Searching films that contain phosphorus for a chosen electron affinity

We want to find, among 9 films that contain phosphorus, a crystal whose electron affinity is 3.7 eV, allowing 0.1 eV. The electron affinity is calculated for one candidate after another with AM05 in SIESTA. The structures used here were not relaxed with the same method. They had been relaxed earlier with r2SCAN.

For each candidate the band gap is known from earlier calculations, and the values are as follows.

| candidate | crystal structure | film | band gap (eV) |
|---|---|---|---|
| ZnSiAsP(010) | Cc | 11.6 Å | 0.81 |
| Al4GaAsP4(11-20) | R3m | 5.8 Å | 0.36 |
| Ca2PI(11-20) | R-3m | 4.3 Å | 2.10 |
| OsP2(010) | Pnnm | 14.7 Å | 0.54 |
| BaZn2P2(100) | I4/mmm | 7.9 Å | 0.33 |
| Ga2InP3(10-10) | P6_3mc | 6.8 Å | 1.25 |
| AlGa4P5(11-20) | R3m | 7.7 Å | 1.25 |
| BP(110) | zinc blende | 16.0 Å | 0.30 |
| Al2InPN2(11-20) | P3m1 | 6.9 Å | 0.60 |

For films that contain phosphorus, earlier results suggest that where the band gap is larger, the electron affinity is mostly smaller. That points us toward the next candidate.

1. Our first choice is Ca2PI(11-20). The result is 1.4 eV.
2. Too low. The next candidate, ZnSiAsP(010), has a smaller band gap of 0.81 eV and gives 4.4 eV.
3. Since the value is too high, we pick a candidate with a larger band gap. That is Ga2InP3(10-10), at 1.25 eV, which yields 3.7 eV.

At 3.7 eV, Ga2InP3(10-10) lies within the tolerance, so the search ends after three runs.